**Dependence of the mean nearest-neighbour distance of BiSbTe3 (P3m1) on the pressure**

The question is at which pressure the mean nearest-neighbour distance of BiSbTe3 (P3m1) reaches 3.065 Å, within 0.001 Å. Calculations with rev-vdW-DF2 in Quantum ESPRESSO provide the answer. Calculations are available only at 0, 0.5, 1 and 2 GPa, so the search is confined to these settings.

The value obtained at 0.5 GPa, the starting point, is 3.084 Å. It is known that pressure usually brings the atoms closer together. As the result so far was too high, the search continued with 2 GPa, yielding 3.065 Å. This is close enough to the target of 3.065 Å, and the search ended after two runs.